This search targets a formation energy of -1.05 eV/atom (within 0.07 eV/atom) among 10 crystals of space group Cm. I calculate candidates one by one with PBEsol in VASP. The volume per atom of each candidate is known from earlier calculations and is listed in the table below.

| candidate | volume per atom (Å³) |
|---|---|
| YAl2GaO6 | 11.19 |
| CsNa3Se6 | 27.28 |
| Al3Ga3As5P | 22.36 |
| In6As5P | 27.77 |
| Al5B3N8 | 8.67 |
| Zn6Cd2SeS7 | 20.95 |
| MgZnHg6Se2S6 | 25.12 |
| AlGa4InAs5P | 23.15 |
| HfSiN2O | 14.07 |
| Ga2In3Sb5 | 32.11 |

For crystals of space group Cm, earlier results indicate that the formation energy is mostly higher where the volume per atom is larger. This guides my choice.

I start with MgZnHg6Se2S6, whose formation energy comes out as -0.38 eV/atom. The value lies above the target, so I select Zn6Cd2SeS7, with a smaller volume per atom of 20.95 Å³. I find -0.72 eV/atom. The result exceeds the target. I therefore choose HfSiN2O, whose volume per atom is smaller at 14.07 Å³, and obtain -1.90 eV/atom. I conclude the search after three runs without finding the wanted crystal. The search rule, together with the computed values, places the required volume per atom between 14.07 Å³ and 20.95 Å³, and none of the candidates not yet tried lies there. Of all results, the value for Zn6Cd2SeS7, -0.72 eV/atom, came closest.